**Finding a suitable mean nearest-neighbour distance among crystals of space group Imm2**

The aim is to find, among 12 crystals of space group Imm2, a crystal with a mean nearest-neighbour distance of 2.43 Å, allowing 0.02 Å. Calculations with PBE in SIESTA 5.4.2 are done for one candidate after another. For every candidate, the mean atomic mass is known in advance and is given in the following table.

```
candidate,mean atomic mass (u)
CoNiRuSi6,43.0
CoNiCu,60.4
MgZn4O5,36.6
CoNiPtSi6,53.5
Ga3Sb2P,80.6
HfMoP2,84.1
ZrTi2NbO8,34.0
Al5SbP4,38.1
Cd3TeSeS,96.0
Si4Ge3Pb3,95.2
Ga3As2P,65.0
Co2Ni2RuSi10,41.1
```

For crystals of space group Imm2, earlier results indicate that the mean nearest-neighbour distance is mostly larger where the mean atomic mass is higher. This relation helps in choosing which candidate to try.

For HfMoP2, the first candidate, the calculated mean nearest-neighbour distance is 2.51 Å. This is too high, so a crystal with a lower mean atomic mass is chosen next: Ga3Sb2P, with a mean atomic mass of 80.6 u. It gives 2.51 Å. As the value is too high, the next candidate should have a lower mean atomic mass. For Ga3As2P, with 65.0 u, the calculation gives 2.44 Å. The search thus ends with this crystal, which matches the target of 2.43 Å within the tolerance. In total it took three runs.